Which share of Se replaced by S brings NbSe2Br2 (C2/m) to the target maximum zone-centre vibration frequency?

This part looks for the share of Se replaced by S that gives NbSe2Br2 (C2/m) a maximum zone-centre vibration frequency of 336.62 cm⁻¹, within 10.00 cm⁻¹. All runs use PBE+D3(BJ) in the unnamed plane-wave code. Calculations are only available at the following settings: 0, 25, 50, 75 and 100 %.

At 50 %, the first run gives 464.55 cm⁻¹. Too high so far. Since one run gives no direction, we add a run at 25 % and get 457.77 cm⁻¹. The last step went the right way but not far enough, so we go further, to 0 %. That gives 337.38 cm⁻¹. That is inside the tolerance for a target of 336.62 cm⁻¹, so we stop after three runs.